# Crystals of space group P-4m2 with a prescribed maximum atomic spin moment

Problem: which of 13 crystals of space group P-4m2 has a maximum atomic spin moment of 0.486 μB, within 0.100 μB? The maximum atomic spin moment is calculated with PBE in the unnamed plane-wave code, one candidate at a time.

Earlier calculations give the mean nearest-neighbour distance for each candidate, as listed below.

```
candidate   mean nearest-neighbour distance (Å)
TiTaO4                                   1.9774
VSiC2                                    1.9231
FeCo3Ni3Pt                               2.5144
V3Ga2Fe3N2                               2.0714
MnFe3CoNi3                               2.4860
Li2VCoP2                                 2.4205
ScTaFe3Pt3                               2.6922
FeNi3PtIr3                               2.5797
FeNi3Pd3Pt                               2.5963
MnHgS2                                   2.4677
V3Ga2Co3N2                               2.0655
Hf3VO8                                   2.0282
LaPr3Mg8                                 3.2604
```

Among crystals of space group P-4m2, a larger mean nearest-neighbour distance has mostly gone with a larger maximum atomic spin moment in earlier results. The search uses this as a guide.

V3Ga2Fe3N2 is calculated first and gives 1.560 μB.

To lower the result, TiTaO4 is taken next, with a smaller mean nearest-neighbour distance of 1.9774 Å. It gives 0.554 μB.

The result is within the tolerance, so this is the crystal that was looked for.